**Minimum optical phonon frequency across crystals of space group P3m1**

Among 9 crystals of space group P3m1, I searched for one with a minimum optical phonon frequency of 74 cm⁻¹, within 6 cm⁻¹. The calculations used PBE+rVV10L in VASP 6.6.1, one candidate per run. Each candidate's mean nearest-neighbour distance is known from earlier calculations, as follows:

| candidate | mean nearest-neighbour distance (Å) |
|---|---|
| Zn2IN | 2.158 |
| Zn2TeSe | 2.522 |
| Zn2BrN | 2.100 |
| AlInSbAs | 2.580 |
| GaAlN2 | 1.918 |
| AlBN2 | 1.647 |
| Si5Sn | 2.395 |
| InAlN2 | 1.963 |
| ScAlN2 | 1.949 |

Among crystals of space group P3m1, a larger mean nearest-neighbour distance mostly goes with a lower minimum optical phonon frequency. That is what earlier results show. It guided my choice here. InAlN2 came first. Its minimum optical phonon frequency is 142 cm⁻¹. The value is too high. Next came Zn2IN, with a larger mean nearest-neighbour distance of 2.158 Å. That gives 62 cm⁻¹. From the last two runs, a linear estimate gives a mean nearest-neighbour distance of roughly 2.129 Å. Zn2BrN has 2.100 Å, the nearest of those left. The result is 66 cm⁻¹. I stopped the search after three runs without a match. We were aiming for 74 cm⁻¹. The results and the search rule put the wanted mean nearest-neighbour distance between 1.963 Å and 2.100 Å. No candidate left untried has a mean nearest-neighbour distance in that window. The closest was Zn2BrN, with 66 cm⁻¹.